## A screen of crystals of space group Fmm2 that contain chlorine for a chosen band gap

Goal: a band gap of 0.48 eV, within 0.03 eV. Candidates: 9 crystals of space group Fmm2 that contain chlorine. Method: PBE in GPAW, one candidate per run. We already know the mean nearest-neighbour distance of every candidate from earlier calculations. Here they are.

| candidate | mean nearest-neighbour distance (Å) |
|---|---|
| Na3VAs2Cl2 | 2.46 |
| K2WBr3Cl3 | 2.70 |
| Cs2AgAuI3Cl3 | 2.82 |
| K2ReI3Cl3 | 2.80 |
| Rb2Au2I3Cl3 | 2.74 |
| K2Au2I3Cl3 | 2.67 |
| Cs2SnI3Cl3 | 2.97 |
| Cs2Au2Br3Cl3 | 2.72 |
| Cu3AsP2Cl2 | 2.32 |

Earlier results for crystals of space group Fmm2 that contain chlorine give a useful rule. A larger mean nearest-neighbour distance mostly comes with a larger band gap. So the mean nearest-neighbour distance guides the choice.

We start with Cs2Au2Br3Cl3. The result is 0.86 eV.

The result is above the target. Next: a crystal with a smaller mean nearest-neighbour distance, namely K2Au2I3Cl3 (2.67 Å). Result: 0.53 eV.

This is too high. So the next crystal should have a smaller mean nearest-neighbour distance. We take Na3VAs2Cl2, with mean nearest-neighbour distance 2.46 Å. It gives 0.49 eV.

So this is the crystal we were looking for.